The question was which of 14 crystals of space group Cm that contain arsenic would give a maximum zone-centre phonon frequency without LO shift of 336.89 cm⁻¹, with a tolerance of 10.00 cm⁻¹. Candidates were calculated one after the other with PET-OMat-S in UPET.

For each candidate, the volume per atom was available from previous calculations. These values are listed here.

```
candidate     volume per atom (Å³)
AlIn4As5                     28.36
Ga2In4As3P3                  25.99
Al2SbAs2P                    25.91
In5Sb2AsP2                   30.86
Al2In3SbAs4                  28.32
GaIn3Sb3As                   33.01
NbAsI                        27.41
Ga6AsN5                      13.35
Ga5AsP3N                     19.27
Al3Ga2Sb2As3                 26.01
In5As3P2                     28.33
GaIn2As2N                    22.42
Al4AsP3                      21.50
AlGaIn2AsP3                  24.13
```

For crystals of space group Cm that contain arsenic, earlier results had shown that the volume per atom and the maximum zone-centre phonon frequency without LO shift mostly moved in opposite directions, with a larger volume per atom giving a lower maximum zone-centre phonon frequency without LO shift. We relied on this when choosing.

In5As3P2 was taken first, and its maximum zone-centre phonon frequency without LO shift came out at 301.44 cm⁻¹. Because the last result was too low, NbAsI, with a smaller volume per atom of 27.41 Å³, was calculated next and gave 273.89 cm⁻¹. NbAsI did not follow the rule of thumb, and its result ended further from the target. The volume per atom therefore did not fully decide the outcome, and we carried on. With the result too low, we chose AlGaIn2AsP3, whose volume per atom of 24.13 Å³ was smaller. Its calculation gave 409.41 cm⁻¹. Drawing a straight line through the last two results gave a volume per atom of about 25.89 Å³ for the target. We chose Al2SbAs2P, whose volume per atom of 25.91 Å³ was nearest among those left, and obtained 440.82 cm⁻¹. Against expectation from the rule of thumb, the value for Al2SbAs2P moved away from the target, so other factors besides volume per atom played a part. The search was continued. With the result too high, we chose Al3Ga2Sb2As3, whose volume per atom of 26.01 Å³ was larger. Its calculation gave 340.53 cm⁻¹. That result matched 336.89 cm⁻¹ within the tolerance, so the search stopped after five runs.